The aim of this search is to find the biaxial strain in the (010) plane at which the volume per atom of W3MoS8 (Pmm2) reaches 17.30 Å³, within 0.03 Å³. Each run is a PBE+D3(BJ) calculation in VASP. Calculations are possible at -1.5, -1, -0.5 and 0 %. Settings in between these values are not covered.

At 0 %, the first calculation gives 17.38 Å³. A result that is too high can be corrected with a known relation, namely that stretching a crystal usually gives it more volume. Following it, the search continues at -1 %, which gives 17.09 Å³.

A straight line through the last two runs reaches the target at about -0.28 %. The nearest available setting is -0.5 %, which gives 17.24 Å³. At this point the search stops with no match. The results for -0.5 % and 0 % enclose the target of 17.30 Å³, but both lie outside the tolerance, and no setting exists between them. The closest result belongs to -0.5 %, which gives 17.24 Å³. A straight line through the two results meets the target at about -0.29 %.